# Target volume per atom for GaTlTeSe (P3m1): search over the biaxial strain in the (0001) plane

Calculations with PET-OMat-S+D3(BJ) in UPET are used to find at which biaxial strain in the (0001) plane the volume per atom of GaTlTeSe (P3m1) comes to 29.2 Å³, within 0.1 Å³. Only the settings -3.6, -2.4, -1.2 and 0 % can be used.

The first run, at 0 %, gives 30.1 Å³. So far the value is too high. We know that stretching a crystal usually gives it more volume. The search therefore moves to −1.2 % and obtains 29.7 Å³. Drawing a straight line through the last two results gives about −2.7 %. At −2.4 %, the nearest setting, the result is 29.2 Å³. The result meets the target of 29.2 Å³ within the tolerance. The search ends after three runs.